## Choice of biaxial strain in the (100) plane for a target volume per atom of MgZn2O3 (I-4m2)

Target: a volume per atom of 12.084 Å³ for MgZn2O3 (I-4m2), within 0.020 Å³. The biaxial strain in the (100) plane is varied, and each run is calculated with PET-MAD-S 1.6 in UPET 0.3.1. Only the settings -1, 0, +1 and +2 % are accessible to the calculations.

A first run at 0 % gives 11.803 Å³. As the value is too low and stretching a crystal usually gives it more volume, the next run uses +2 %. The result is 12.075 Å³. The result is within tolerance, which ends the search after two runs.